### Screening crystals that contain nickel for a target density of states near the Fermi level

To find a crystal among 9 crystals that contain nickel whose density of states near the Fermi level equals 0.31 states/eV per atom within 0.01 states/eV per atom, we calculated the density of states near the Fermi level candidate by candidate using PW91 in Quantum ESPRESSO 7.5. The structures entering the calculations were taken from an earlier relaxation with PBE. For all candidates, the mean atomic mass is available in advance and is summarized below.

```
candidate          mean atomic mass (u)
Ni2SiGe (P2_1/m)                   54.5
NiPtSiGe (Pmn2_1)                  88.6
HfNi2Si2 (I4/mmm)                  70.4
NiPtSiGe (P2_1/m)                  88.6
ScNi2Si2 (I4/mmm)                  43.7
Al2Ni (Immm)                       37.6
NiSi (Pnma)                        43.4
CoNi3Si4 (Pm)                      43.4
Al3Ni2 (P-3m1)                     39.7
```

Since earlier results for crystals that contain nickel show that a higher density of states near the Fermi level is mostly found where the mean atomic mass is higher, the search was directed accordingly.

We began with NiSi, for which the calculation yields 0.29 states/eV per atom. The value falls short of the target, and we therefore selected Ni2SiGe, whose mean atomic mass of 54.5 u is higher. Its calculation gives 0.32 states/eV per atom. The crystal thus meets the target of 0.31 states/eV per atom within the tolerance and is the one the search was aimed at.